The question is which pressure brings the entropy at 298 K of ZrN (rock salt) to 18.32 J/(K·mol of atoms), within 0.06 J/(K·mol of atoms). Calculations with PBEsol in VASP answer it. The set of possible settings is limited to 0, 2.5, 5 and 10 GPa.

Run one is at 0 GPa. It gives 18.98 J/(K·mol of atoms). The first setting lay at the edge of the range. The resulting value was too high. The search could only continue in one direction. It continued with 2.5 GPa. The value there is 18.65 J/(K·mol of atoms). A straight line through the last two runs reaches the target near 5.0 GPa. The nearest available setting is 5 GPa. It gives 18.35 J/(K·mol of atoms). The result lies within the tolerance. No further runs are needed.